We want the biaxial strain in the (010) plane at which the density of Ge2Sb2Se5 (Cm) comes to 5.04 g/cm³, give or take 0.01 g/cm³. Calculations with optB88-vdW in CP2K should tell us. The choice is restricted to the settings we can actually run, which are -0.8, 0, +0.8 and +1.6 %.

We start at -0.8 % and get 5.28 g/cm³.

So far the result is too high. We know that stretching a crystal usually lowers its density, so that points to +0.8 % as the next setting. It gives 5.12 g/cm³.

From the last two runs, a linear estimate lands at about +1.60 %. The closest setting we can use is +1.6 %. Result: 5.04 g/cm³.

That is inside the tolerance, so the search stops here after three runs.